# The search for a specified volume per atom among crystals of space group P4/mmm

The task is to find, among 9 crystals of space group P4/mmm, a crystal whose volume per atom is 13.73 Å³, with a tolerance of 0.30 Å³. Each candidate is calculated in turn using SevenNet-l3i5 in SevenNet 0.13.0. The mean atomic mass is already known for every candidate and is listed in the table below.

```
candidate	mean atomic mass (u)
NaAu2N	108
TaAl	104
Mg2SO	24
Zr2CuOs	109
Mn2GaNiN	50
Ba2TiCrO6	47
Al5Cu3Pt2	72
PdPt	151
Y6SnPb	107
```

Since earlier results for crystals of space group P4/mmm show the volume per atom mostly to be larger when the mean atomic mass is higher, the candidates are chosen with this in mind.

We start with NaAu2N. Its volume per atom is 21.24 Å³.

As the result lies above the target, the next choice is Mn2GaNiN, with a lower mean atomic mass of 50 u. It gives 11.11 Å³.

From the last two results, a straight line suggests a mean atomic mass of about 65 u. The remaining candidate closest to this is Al5Cu3Pt2 (72 u), giving 13.78 Å³.

This crystal meets the requirement, and the search is complete.